Among 12 crystals of three elements, a crystal with an effective hole mass of 0.679 mₑ within 0.050 mₑ is sought. The effective hole mass is obtained for one candidate after another from r2SCAN+D3(BJ) calculations in VASP.

The candidates and their minimum direct gap, as obtained in earlier calculations, are listed in the table below.

| candidate | structure | minimum direct gap (eV) |
|---|---|---|
| Ca2AuP | Heusler | 0.74 |
| InSbSe3 | R3m | 0.77 |
| W2Se3S | Cm | 1.57 |
| TiSn2S6 | C2/m | 0.94 |
| Mo2Se3S | Pmn2_1 | 1.38 |
| In4SeS3 | P-3m1 | 1.17 |
| Si3GeO8 | I-42m | 4.96 |
| AlIn7Te8 | Cm | 0.92 |
| SrPbCl4 | P4/nmm | 3.98 |
| HgPbSe2 | R3m | 0.87 |
| Zn2SO4 | P2/c | 3.72 |
| Sb4Se3S3 | P2_1/m | 1.19 |

Among crystals of three elements, a larger minimum direct gap has in earlier results mostly gone with a larger effective hole mass. The choice of candidates is guided accordingly.

1. The search begins with AlIn7Te8. Its effective hole mass is calculated as 0.223 mₑ.
2. The result lies below the target, so W2Se3S is taken next because of its larger minimum direct gap of 1.57 eV. It gives 0.788 mₑ.
3. From a straight line through the previous two results, the target should lie at a minimum direct gap of about 1.44 eV. The nearest remaining crystal, Mo2Se3S at 1.38 eV, gives 0.864 mₑ.
4. Against the expected tendency, Mo2Se3S gives a result further from the target. The minimum direct gap evidently does not determine the outcome on its own, and the search proceeds. With the result too high, a candidate with a smaller minimum direct gap is selected, namely TiSn2S6 at 0.94 eV. It yields 0.680 mₑ.

The search is therefore complete, with this crystal as the result after four runs.